Among 11 crystals that contain tin, we looked for a crystal with a mean nearest-neighbour distance of 2.1898 Å, within 0.0400 Å. Each candidate was calculated separately with r2SCAN in VASP. Before the search, the mean atomic mass of every candidate was already known. The values are listed here.

```
candidate  structure  mean atomic mass (u)
SnP2H5CI3       Amm2                  48.2
In5Ag2Sn        P4mm                 113.6
TiSnS4        P222_1                  49.1
MgSnP2           R3m                  51.2
SnSe2           Pbcn                  92.2
Si3Sn2C         P321                  55.6
SnPbTe2         Pmm2                 145.3
Ni9Sn2Sb      I4/mmm                  74.0
InAuSn3           Cc                 133.6
Zn2SnO4         Cmmm                  44.8
Si3Sn6C           Cm                  80.9
```

Previous results for crystals that contain tin pointed to a larger mean nearest-neighbour distance in those with a higher mean atomic mass, and this served as the guide for the search.

The search began with SnSe2. Its mean nearest-neighbour distance was calculated as 2.6022 Å. Since the value was too high, the next candidate had a lower mean atomic mass. This was Si3Sn2C, with a mean atomic mass of 55.6 u, and it gave 2.0800 Å. A linear estimate from the last two results placed the target near a mean atomic mass of 63.3 u. The closest remaining candidate was Ni9Sn2Sb (74.0 u), which gave 2.5834 Å. After three runs, the search was stopped. The results and the search rule placed the mean atomic mass of the wanted crystal between 55.6 u and 74.0 u, and no remaining candidate had a value there. Of the crystals computed, Si3Sn2C came closest, with 2.0800 Å against the target of 2.1898 Å.